At what biaxial strain in the (0001) plane does SiGeO4 (P321) get a density of 2.708 g/cm³, within 0.005 g/cm³? Calculations with PBE in GPAW 26.7.0 answer that. As for the grid, it covers -2.4, -1.6, -0.8 and 0 % and nothing in between, since no other settings could be run.

The first run, at 0 %, gives 2.632 g/cm³. The value so far is too low. Since stretching a crystal usually lowers its density, the next setting to try is −1.6 %, which gave 2.705 g/cm³. With that, the target is met within tolerance and no further runs are needed.